The task was to determine at which shear strain between [1-100] and [11-20] CrN (WC type) has a mean nearest-neighbour distance of 2.0068 Å to within 0.0009 Å. I answered it with rev-vdW-DF2 runs in VASP. In this setup, runs are possible only at 0, +1.12, +2.25 and +3.38 %.

The first run, at +2.25 %, gave 2.0047 Å.

With the value too low and only one run done, I chose 0 % as a probe. It gave 2.0138 Å.

I chose +1.12 %, which lies between 0 % and +2.25 %, because the target falls between their results. It gave 2.0093 Å.

I found no setting that gives 2.0068 Å within the tolerance. The settings +1.12 % and +2.25 % are adjacent, and their results lie on either side of the target without reaching it. Of the two, +2.25 % comes closest with 2.0047 Å. Interpolating linearly, the target would be reached at about +1.7 %.

For reference, I collect every run from this section below, in the order they were carried out.

| strain (%) | mean nearest-neighbour distance (Å) |
|---|---|
| 2.25 | 2.0047 |
| 0 | 2.0138 |
| 1.12 | 2.0093 |